Calculations with PBEsol in Quantum ESPRESSO are used to find the biaxial strain in the (010) plane that brings the strain normal to the plane of Pb4Te2SeS (Pmm2) to 0.177 %, within 0.020 %. Calculations can be done at -1.6, -0.8, +0.8 and +1.6 % and at no other setting.

Starting at +1.6 %, the result is -0.193 %. It is known that a crystal that is stretched in a plane usually gets thinner across it. With the current value too low, the search continues at +0.8 %, which yields -0.111 %. By a linear estimate from the last two runs, the target lies at about -2.01 %. The next run is at -1.6 %, the nearest available setting, and gives 0.178 %. With this value the target of 0.177 % is met, and no further run is needed.

Every run described above is included in the table below, which keeps the order in which the runs were made.

| strain (%) | normal strain (%) |
|---|---|
| 1.6 | -0.193 |
| 0.8 | -0.111 |
| -1.6 | 0.178 |